**Which of the films with (10-11) faces has the wanted surface energy**

This entry searches 10 films with (10-11) faces for a surface energy of 0.23 J/m², within 0.05 J/m². Each candidate is calculated in turn with PBE in VASP. For each candidate, the mean nearest-neighbour distance is known from earlier calculations. The values follow.

```
candidate	crystal structure	film	mean nearest-neighbour distance (Å)
GeSb2Te4(10-11)	R-3m	7.5 Å	2.84
PdIr(10-11)	R-3m	4.8 Å	2.64
Te(10-11)	P3_121	9.5 Å	2.88
GeBi2Te2S2(10-11)	R-3m	10.6 Å	2.71
MgAl4(10-11)	R-3m	10.1 Å	2.77
Al4C3(10-11)	R-3m	14.4 Å	1.97
MgAl2C2(10-11)	P-3m1	7.9 Å	2.08
Li2SnN2(10-11)	P-3m1	7.6 Å	2.12
Pt3Te4(10-11)	R-3m	6.9 Å	2.62
CaZn2As2(10-11)	P-3m1	12.9 Å	2.59
```

For films with (10-11) faces, the surface energy mostly falls as the mean nearest-neighbour distance rises. Earlier results show this. The choice of the next candidate follows it. Starting with Al4C3(10-11) gives 1.46 J/m². The result is above the target. The next candidate should have a larger mean nearest-neighbour distance. Pt3Te4(10-11), at 2.62 Å, gives 0.58 J/m². Linear estimate from the last two results: mean nearest-neighbour distance of about 2.88 Å. Nearest remaining candidate: Te(10-11), at 2.88 Å. Result: 0.17 J/m². The last two points, joined by a straight line, reach the target near a mean nearest-neighbour distance of 2.84 Å. GeSb2Te4(10-11) is the nearest candidate left (2.84 Å). It gives 0.20 J/m². The crystal meets the target. No further candidates are needed.